Which of 11 crystals of space group Imm2 that contain oxygen has an effective electron mass of 0.64 mₑ, within 0.02 mₑ? The effective electron mass is calculated for one candidate at a time with PBEsol in VASP 6.6.1.

For each candidate, the band gap is already known from previous calculations and is listed below.

\begin{tabular}{lr}
\hline
candidate & band gap (eV) \\
\hline
BaSr2CaZr4O12 & 3.45 \\
SrHfGa2O6 & 3.08 \\
Ta2Sn2Pb4O13 & 1.42 \\
Mg2Zn2CdO5 & 0.84 \\
BaCaZr2O6 & 3.69 \\
NaLi3Cu4O4 & 1.43 \\
BaCaTi2O6 & 2.27 \\
ScTaPb2O6 & 2.70 \\
LaSc3O6 & 3.57 \\
BaCaHf2O6 & 4.05 \\
BaSrCdO3 & 0.69 \\
\hline
\end{tabular}

Previous results for crystals of space group Imm2 that contain oxygen point to a common trend, in which candidates with a larger band gap mostly have a larger effective electron mass. This trend is used to pick the next candidate. The search begins with LaSc3O6, which gives 1.68 mₑ. Because the value is too high, the search turns to BaSrCdO3, which has a smaller band gap (0.69 eV). The calculation gives 0.38 mₑ. From the last two points, a straight line predicts a band gap of roughly 1.27 eV. The nearest remaining crystal is Ta2Sn2Pb4O13, with 1.42 eV. It yields 0.33 mₑ. The result for Ta2Sn2Pb4O13 moved away from the target, against the rule of thumb, so the band gap is not all that decides the outcome. The search continues. Because the value is too low, the search turns to BaCaTi2O6, which has a larger band gap (2.27 eV). The calculation gives 0.89 mₑ. To bring the value down, the next candidate should have a smaller band gap. The choice is NaLi3Cu4O4, at 1.43 eV, which gives 0.65 mₑ. With this result inside the tolerance, the crystal is identified, and the workflow stops after five runs.